This entry tracks a search for the pressure that brings the minimum optical phonon frequency of TiAl3 (I4/mmm) to 226.5 cm⁻¹, within 1.0 cm⁻¹, using PBEsol calculations in VASP. Bear in mind that we can only look at 0, 3, 6 and 9 GPa, since those are the settings for which runs can be done here.

A first calculation at 0 GPa yields 202.6 cm⁻¹. The first run sat at one end of the available settings and its value came out too low. That leaves only the settings on one side, so the next run uses 6 GPa, which gives 218.9 cm⁻¹. A straight-line estimate through the last two runs lands at about 8.8 GPa. Since 9 GPa is the nearest available setting, that was run next, giving 226.2 cm⁻¹. The search is finished: the result lies within the tolerance, reached in three runs.